For Li2MoSnO6 (R-3), the density should reach 5.48 g/cm³, give or take 0.01 g/cm³. The setting varied is the biaxial strain in the (0001) plane, and each run uses LDA in VASP. Runs are available only at the following settings: -4.5, -3, -1.5 and 0 %.

The first run, at 0 %, gives 5.29 g/cm³. So far the result is too low. It is known that stretching a crystal usually lowers its density, which points the search toward -3 %. That run gives 5.48 g/cm³. That is within the tolerance of the target, so the search ends after two runs in total.